### Candidate crystals with the cubic Laves structure for a prescribed elastic constant C11

The question is which of 10 crystals with the cubic Laves structure has an elastic constant C11 of 92.71 GPa, to within 9.00 GPa. Candidates are calculated one after the other with PET-MAD-S 1.6 in UPET 0.3.1. The table below lists the mean nearest-neighbour distance for each candidate. These values come from earlier calculations.

```
candidate  mean nearest-neighbour distance (Å)
CaPd2                                    2.876
MgAg2                                    2.898
SrPt2                                    2.925
NbRu2                                    2.681
V2W                                      2.598
ZrAl2                                    2.796
TaV2                                     2.655
Au2Pb                                    3.014
ZrV2                                     2.758
LaRh2                                    2.867
```

Among crystals with the cubic Laves structure, a larger mean nearest-neighbour distance mostly goes with a smaller value of the elastic constant C11, according to earlier results. The search uses this relation. The calculation begins with V2W and yields 327.91 GPa. Too high a value calls for a larger mean nearest-neighbour distance. The candidate SrPt2, with 2.925 Å, is calculated next and gives 191.29 GPa. Since the result is too high, a candidate with a larger mean nearest-neighbour distance is chosen. Au2Pb has a mean nearest-neighbour distance of 3.014 Å and gives 99.20 GPa. This is the crystal that was looked for. No further candidate needs to be examined.